Out of 12 films that contain indium, which one has a surface energy of 0.703 J/m², to within 0.040 J/m²? I calculated the candidates one by one with PBE in Quantum ESPRESSO 7.5.

For each candidate we already have the mean nearest-neighbour distance from earlier calculations:

| candidate | crystal structure | film | mean nearest-neighbour distance (Å) |
|---|---|---|---|
| KIn2AgSe2(11-20) | P-3m1 | 8.1 Å | 2.7872 |
| Sc2InN3(10-10) | P-3m1 | 11.3 Å | 2.1355 |
| YInN2(110) | P4/mmm | 7.2 Å | 2.3464 |
| In2Pt(111) | antifluorite | 7.5 Å | 2.7933 |
| In2SbAs(11-20) | P3m1 | 9.1 Å | 2.7056 |
| In3AsPN(11-20) | P3m1 | 4.0 Å | 2.3165 |
| In5As2P3(100) | I-4m2 | 6.4 Å | 2.5976 |
| Y2Sc2InN5(110) | I4/mmm | 4.7 Å | 2.2127 |
| LaZn2InAs(100) | P4/nmm | 9.4 Å | 2.7591 |
| In2O3(010) | Pbcn | 11.2 Å | 2.1325 |
| In5As3P2(11-20) | R3m | 8.6 Å | 2.5980 |
| InTe(001) | rock salt | 9.4 Å | 3.1161 |

In films that contain indium, the mean nearest-neighbour distance and surface energy have tended to move in opposite directions in earlier results: a larger mean nearest-neighbour distance mostly means a lower surface energy. That guides the search.

The first candidate, InTe(001), gives 0.189 J/m². That is too low, so the next candidate should have a smaller mean nearest-neighbour distance: In2Pt(111), with 2.7933 Å. It gives 0.700 J/m². This crystal matches the target within tolerance, which ends the search.